# Adjusting the biaxial strain in the (001) plane to reach a required band gap of ZnSe (zinc blende)

The question is at which biaxial strain in the (001) plane the band gap of ZnSe (zinc blende) reaches 1.168 eV, within 0.009 eV. This is answered by calculations with PBEsol in ABINIT 10.8.3. Calculations can be carried out at 0, +0.75, +1.5 and +2.25 % only.

The first run, at 0 %, gives 1.238 eV. The first run was made at an extreme of the available settings, and its result was too high. Only settings on one side therefore remain, so +0.75 % was tried next. This gave 1.173 eV. The target of 1.168 eV is thus met within tolerance, and the search stops here.